This section determines the biaxial strain in the (001) plane at which the density of Si5C (P2/m) reaches 2.65 g/cm³, within 0.01 g/cm³. The answer is obtained from PBEsol calculations in VASP. The available runs are restricted to the settings -2.25, -1.5, -0.75 and 0 %.

Starting at 0 %, the calculation returns 2.58 g/cm³. As the current value is too low and stretching a crystal usually lowers its density, the search moves to −0.75 %. The result there is 2.62 g/cm³.

A linear estimate from the last two runs places the target near −1.31 %. The closest setting available, −1.5 %, yields 2.65 g/cm³. The value is within the tolerance of the target, so the search stops here, after three runs in total.